This section describes a search for the pressure that brings the density of HfBrN (Pmmn) to 8.20 g/cm³, with a tolerance of 0.05 g/cm³. All runs use PBE+D3(BJ) in GPAW 26.7.0. Runs are possible at the following settings only: 0, 2, 4, 6 and 8 GPa.

A first calculation at 6 GPa yields 8.02 g/cm³. The value obtained so far is too low. Since pressure raises the density, the next run is made with 8 GPa, which gives 8.22 g/cm³. This is within the tolerance around the target of 8.20 g/cm³, and the search is ended after two runs. For a result of exactly 8.20 g/cm³, interpolation between the runs gives a setting of approximately 7.80 GPa.